### Volume per atom of Mg3TeC (Pm-3m) as a function of biaxial strain in the (001) plane

For Mg3TeC (Pm-3m), we look for the biaxial strain in the (001) plane at which the volume per atom equals 16.95 Å³ within a tolerance of 0.04 Å³. The answer is found by running PBEsol+D3(BJ) calculations in SIESTA 5.4.2 at several settings. Calculations in this data set can be run only at -1.6, -0.8, 0, +0.8 and +1.6 %, and no intermediate settings are available.

The initial run is made at 0 % and gives 17.36 Å³.

The result up to here was too high. Given that stretching a crystal usually gives it more volume, the appropriate next setting was -1.6 %, and it gave 16.97 Å³.

As this lies within the tolerance of the target, the search ended at this point.